Finding the number of layers at which ZrS2 (CdI2 type) reaches a target effective hole mass

The effective hole mass of ZrS2 (CdI2 type) depends on the number of layers. Runs with rev-vdW-DF2 in VASP 6.6.1 are used to find where it comes to 0.268 mₑ, within 0.002 mₑ. Runs can only be done at 1, 2, 3 and 5 layers. Nothing in between is available.

Starting at 1 layer, the calculation returns 0.260 mₑ. Run 1 was at an end of the available range. The value was too low. The search continues on the one remaining side. Setting 2 layers gives 0.267 mₑ. This meets the tolerance, which ends the search after two runs.